For NiSi (Pnma), we looked for the share of Ni replaced by Au at which the distance to the site's neighbours was 2.618 Å, give or take 0.005 Å. We ran PBE in the unnamed code at one setting after another. We restricted ourselves to 0, 6.25, 12.5 and 25 %, because no calculations could be carried out at any other setting.

Our first run was at 6.25 %. It gave 2.607 Å.

Too low. One run did not tell us the direction, so we made a second one at 0 % and got 2.491 Å.

The value moved in the wrong direction, so the next run was on the other side, at 12.5 %. It gave 2.620 Å.

That result fell within the tolerance of the target, and we ended the search after three runs.